This search finds the strain along [110] under uniaxial stress for which the uniaxial stress of GaSe (I4/mcm) equals 0.600 GPa within 0.100 GPa. Calculations: MACE-MPA-0, MACE. The available settings are -2.4, -1.2, +1.2 and +2.4 %. No other settings can be run.

A first calculation at -2.4 % returns -1.267 GPa. The current value is too low, and more stretching needs more tensile stress. We therefore try +1.2 % and get 0.571 GPa. So +1.2 % is the answer, with 0.571 GPa. That took two runs.